The 12 crystals of the CsCl type that contain carbon are searched for a lattice parameter a of 2.91 Å, within 0.02 Å, by calculating one candidate at a time with PBE in VASP.

The candidates, with their known mean atomic mass:

```
candidate  mean atomic mass (u)
HfC                        95.3
AlC                        19.5
CaC                        26.0
BC                         11.4
CeC                        76.1
ZrC                        51.6
BiC                       110.5
SiC                        20.0
CO                         14.0
WC                         97.9
ZnC                        38.7
PtC                       103.5
```

In earlier results for crystals of the CsCl type that contain carbon, the lattice parameter a is mostly larger where the mean atomic mass is higher. Candidates are chosen accordingly. The first candidate is ZnC, with a lattice parameter a of 2.76 Å. To bring the value up, ZrC with a higher mean atomic mass (51.6 u) is calculated next: 2.92 Å. With the result inside the tolerance of the target, this crystal is the one sought. The search took two runs.